The aim is to find the share of Co replaced by Fe at which ZrCoBi (half-Heusler) has a maximum gap near the Fermi level of 1.005 eV (tolerance 0.040 eV). Calculations were run with PBEsol in VASP. The available settings are limited to 0, 6.25, 12.5 and 25 %.

The search begins at 25 %, which yields 0.247 eV. An undershoot at the very first run, which used the outermost setting, leaves a single direction open. Moving one step in that direction, to 6.25 %, gives 0.879 eV. On a straight-line estimate the target falls at about 2.5 %, so the next run is at the nearest setting, 0 %. It gives 1.002 eV. The result falls within the tolerance, which completes the search.